At which biaxial strain in the (0001) plane would the mean nearest-neighbour distance of K2BrCl (R-3m) come to 3.243 Å, within 0.001 Å? We answered this with MACE-MPA-0 runs in MACE. The available runs covered -0.5, 0, +0.5 and +1 % and no other settings.

We started at 0 %, which gave 3.249 Å. Because stretching a crystal usually moves its atoms apart, and the value so far was too high, we moved to −0.5 %. It gave 3.243 Å. It was within the tolerance, so the search stopped there.